Searching among crystals of space group Cmmm for a chosen transverse speed of sound

Which of 14 crystals of space group Cmmm reaches a transverse speed of sound of 3.42 km/s, within 0.06 km/s? To answer this, I computed the transverse speed of sound of one candidate at a time with SevenNet-0 in SevenNet. The table below gives the known mean atomic mass of every candidate.

| candidate | mean atomic mass (u) |
|---|---|
| CoNiRu2Si4 | 54 |
| YNbO4 | 41 |
| Ba3ZrNb2O9 | 56 |
| Na2PrTe2F | 77 |
| CrWSi4 | 58 |
| Nb4CN3 | 53 |
| Zn2CdCo6Si3 | 57 |
| ZrHf3N4 | 85 |
| YbPd3Pt2 | 147 |
| Nb2CuRu | 88 |
| YbPd4Pt | 132 |
| Sr2Ca4GeSnO2 | 56 |
| Mg3ZnS2O2 | 29 |
| Fe7CoPt8 | 126 |

I chose candidates using a trend seen in earlier results for crystals of space group Cmmm: those with a higher mean atomic mass mostly have a lower transverse speed of sound.

I began with YbPd3Pt2 and found a transverse speed of sound of 1.90 km/s.

The result lies below the target, which calls for a lower mean atomic mass. I took Na2PrTe2F, at 77 u, and its calculation gave 1.95 km/s.

This is too low, so I turned to a crystal with a lower mean atomic mass: Mg3ZnS2O2, whose mean atomic mass is 29 u. It gave 4.11 km/s.

A linear estimate from the last two results places the target near a mean atomic mass of 44 u. The nearest remaining candidate is YNbO4, with 41 u, which gave 3.38 km/s.

This matches the target of 3.42 km/s within the tolerance, so the search ended here after four runs.